The question was at which biaxial strain in the (0001) plane P (R-3m) would have a density of 3.24 g/cm³, to within 0.01 g/cm³. Calculations with rev-vdW-DF2 in VASP were used to answer it. The only settings at which runs could be carried out were -3, -2, -1 and 0 %.

A first run was made at 0 %. It gave 3.19 g/cm³. At this point the value was too low. From physics, stretching a crystal usually lowers its density. Following this, -1 % was run next and gave 3.21 g/cm³.

Moving in the same direction, the next run was made at -2 %, further on than before. It gave 3.24 g/cm³. As this was close enough to 3.24 g/cm³, the search was finished.